### A search among crystals that contain cadmium for a chosen maximum zone-centre phonon frequency without LO shift

The task here is to find, among 12 crystals that contain cadmium, a crystal whose maximum zone-centre phonon frequency without LO shift is 242.41 cm⁻¹ within 9.00 cm⁻¹. Each candidate is calculated in turn with Stillinger-Weber in LAMMPS 22 Jul 2025.

Earlier calculations provide the bulk modulus of every candidate. These values are collected in the following table.

\begin{tabular}{lrr}
\hline
candidate & structure & bulk modulus (GPa) \\
\hline
ZnCd3S4 & P-43m & 65 \\
Cd3Te2Se & Imm2 & 46 \\
CdS & zinc blende & 61 \\
Zn3CdTe3Se & P3m1 & 53 \\
Zn2CdTe2Se & I-4m2 & 56 \\
ZnCdHg4Se6 & Cm & 55 \\
Zn5Cd2S7 & R3m & 82 \\
Cd5Se4S & R3m & 55 \\
ZnCdSe2 & P-4m2 & 59 \\
Cd5Te4Se & I-4 & 45 \\
Zn3Cd2HgS6 & P3m1 & 81 \\
CdSe & zinc blende & 54 \\
\hline
\end{tabular}

To guide the choice, we rely on earlier results for crystals that contain cadmium: in these, a higher bulk modulus is mostly found together with a higher maximum zone-centre phonon frequency without LO shift.

1. We begin with ZnCd3S4, whose maximum zone-centre phonon frequency without LO shift comes out at 417.02 cm⁻¹.
2. This is too high, so the next candidate should have a lower bulk modulus. We take Cd5Te4Se, with a bulk modulus of 45 GPa, and obtain 229.46 cm⁻¹.
3. Drawing a straight line through the last two results, we expect the target near a bulk modulus of 46 GPa. The closest remaining candidate is Cd3Te2Se (46 GPa), which yields 236.78 cm⁻¹.

This value lies within the tolerance of the target, so this crystal is the one we were looking for.